Calculations with LDA in VASP are used to locate the biaxial strain in the (0001) plane at which the volume per atom of CdHgSeS (P3m1) equals 26.31 Å³ to within 0.04 Å³. Runs are available only at -1, 0, +1 and +2 %.

At 0 %, the starting point, the result is 26.07 Å³. The last result is too low. Given that stretching a crystal usually gives it more volume, the search continues with +1 %. The result there is 26.34 Å³. The result matches the target of 26.31 Å³ within the tolerance, so the search stops after two runs.